Which of the crystals that contain zirconium has the wanted mean nearest-neighbour distance

The target is a mean nearest-neighbour distance of 2.834 Å, within 0.030 Å, among 11 crystals that contain zirconium. Each candidate's mean nearest-neighbour distance is calculated in turn with PET-OMat-S in UPET 0.3.1.

The mean atomic mass of each candidate is already known and is listed below.

```json
[
  {"candidate": "Sc2ZrN3 (P-3m1)", "mean atomic mass (u)": 37.19},
  {"candidate": "Zr2HfN3 (P2_1/m)", "mean atomic mass (u)": 67.16},
  {"candidate": "Zr2HfAlN (Cmcm)", "mean atomic mass (u)": 80.39},
  {"candidate": "Zr2TaCo3 (Cm)", "mean atomic mass (u)": 90.03},
  {"candidate": "ZrWSn2S8 (C2/m)", "mean atomic mass (u)": 64.08},
  {"candidate": "Zr3HfO8 (C2/m)", "mean atomic mass (u)": 48.35},
  {"candidate": "Zr2HfN4 (I-42d)", "mean atomic mass (u)": 59.57},
  {"candidate": "Zr5CuSn3 (P6_3/mcm)", "mean atomic mass (u)": 97.31},
  {"candidate": "ZrTiPb2O6 (R3m)", "mean atomic mass (u)": 64.95},
  {"candidate": "ZrW2 (cubic Laves)", "mean atomic mass (u)": 152.97},
  {"candidate": "Zr2NbVO8 (Cmm2)", "mean atomic mass (u)": 37.86}
]
```

Earlier results for crystals that contain zirconium show that those with a higher mean atomic mass mostly have a larger mean nearest-neighbour distance. I used this to choose the candidates. First candidate: ZrW2, giving 2.865 Å. The value is too high, so a lower mean atomic mass is needed. Zr2TaCo3, at 90.03 u, gives 2.459 Å. The value is too low, so a higher mean atomic mass is needed. Zr5CuSn3, at 97.31 u, gives 2.849 Å. So the answer is Zr5CuSn3: its value of 2.849 Å is close enough to 2.834 Å.